### Matching a target formation energy among crystals of space group C2/m

Which of 9 crystals of space group C2/m has a formation energy of −2.90 eV/atom, within 0.09 eV/atom? The formation energy is calculated with LAK in VASP 6.6.1, one candidate at a time.

The table below shows each candidate's mean nearest-neighbour distance, as found in earlier calculations.

| candidate | mean nearest-neighbour distance (Å) |
|---|---|
| Li5TaO5 | 1.969 |
| NbAs2 | 2.638 |
| Ca2BiSbO6 | 2.101 |
| Mg2As2O7 | 1.756 |
| Sc2Ge2O7 | 1.815 |
| Mg2Sb2O7 | 1.917 |
| W2SiGeO8 | 1.845 |
| TiNbRe2 | 2.722 |
| Mg2P2O7 | 1.620 |

Earlier results for crystals of space group C2/m show that those with a larger mean nearest-neighbour distance mostly have a higher formation energy, which helps guide the choice.

1. First up is Mg2As2O7, which gives −2.13 eV/atom.
2. The result is above the target. Moving to a smaller mean nearest-neighbour distance, we try Mg2P2O7 (1.620 Å), which gives −2.85 eV/atom.

This is the crystal we were looking for, found after two runs.